Adjusting the biaxial strain in the (110) plane to reach a set strain normal to the plane in Ge3Pb (P-4m2)

Using WC in GPAW 26.7.0, we determined the biaxial strain in the (110) plane required for the strain normal to the plane of Ge3Pb (P-4m2) to equal 0.56 % within 0.10 %. Runs are available at -1, -0.5, +0.5 and +1 % and at no other settings.

We began at +1 %, which yielded -0.99 %. The current result was too low, and given that a crystal that is stretched in a plane usually gets thinner across it, the appropriate next setting was +0.5 %. This run returned -0.48 %. A linear estimate based on the last two runs places the target near -0.52 %. We therefore calculated at -0.5 %, the closest available setting, and obtained 0.52 %. The result is within the tolerance, and no further runs were needed. In total the search took three runs.